## Searching crystals of three elements for a chosen effective hole mass

The question is which of 10 crystals of three elements has an effective hole mass of 0.659 mₑ, within 0.030 mₑ. The effective hole mass is calculated for one candidate at a time with PBE in VASP. Earlier calculations give the minimum direct gap of each candidate. The table lists these values.

| candidate | structure | minimum direct gap (eV) |
|---|---|---|
| Na3CuI4 | R-3m | 1.75 |
| Ca4Bi2O | I4/mmm | 1.11 |
| HfTiO4 | R-3m | 1.78 |
| Al4SbP3 | Amm2 | 0.53 |
| Sr4Se3S | R-3m | 2.78 |
| Al2B3As5 | C2 | 1.62 |
| ZnPb2Cl6 | I4/mmm | 2.78 |
| Cd2TeS | Cm | 0.43 |
| B3Sb2As | P3m1 | 0.62 |
| HfPb4O6 | R-3c | 1.72 |

Among crystals of three elements, a larger minimum direct gap mostly goes with a larger effective hole mass. This rule comes from earlier results. It is used to pick the next candidate.

The search starts with ZnPb2Cl6. The result is 0.890 mₑ. The value is too high. The search moves to a smaller minimum direct gap. For HfTiO4, with 1.78 eV, the result is 0.654 mₑ. With this result the search is complete after two runs. This crystal is the answer.